Which of 13 crystals of space group P4/mmm has a volume per atom of 10.99 Å³, within 0.60 Å³? The volume per atom is calculated with PBEsol in GPAW, one candidate at a time. For every candidate the mean atomic mass is known in advance. It is given in the table below.

| candidate | mean atomic mass (u) |
|---|---|
| Mn2ZnAu | 93 |
| Pb2BiAsO6 | 79 |
| NbGa2Ni9 | 63 |
| Sr2SbH | 75 |
| TiMo7 | 90 |
| NaGaTe2 | 87 |
| AuSn3 | 138 |
| Mn2CdSi | 63 |
| ZrTiC2 | 41 |
| AuSb3 | 141 |
| ZnCdPt2 | 142 |
| Al4Ni3Rh | 48 |
| CsKF2 | 53 |

To choose among the candidates, we use what earlier results show for crystals of space group P4/mmm: a higher mean atomic mass mostly comes with a larger volume per atom.

First calculated: ZnCdPt2, giving 15.26 Å³.

Since the value lies above the target, we take AuSb3, whose mean atomic mass is lower at 141 u. Its result is 26.27 Å³.

Contrary to the rule of thumb, AuSb3 lands further from the target. The mean atomic mass is clearly not all that counts. We continue. Since the value lies above the target, we take NbGa2Ni9, whose mean atomic mass is lower at 63 u. Its result is 11.32 Å³.

That matches the target 10.99 Å³ within the tolerance, and the search ends after three runs.